The aim is to find the pressure at which LiZnAs (half-Heusler) has a minimum direct gap of 0.92 eV, within 0.05 eV. The runs use PBEsol in GPAW 26.7.0. Calculations are available only at 0, 4, 8, 12 and 16 GPa.

The search starts at 0 GPa. This gives 0.66 eV. A result that is too low at an extreme setting leaves settings on one side only. The search therefore continued with 8 GPa. This run gave 1.20 eV. The last two runs define a straight line. It meets the target at about 3.9 GPa. The next run is at 4 GPa, the nearest setting. The result is 0.95 eV. This is close enough to the target. The search took three runs in all.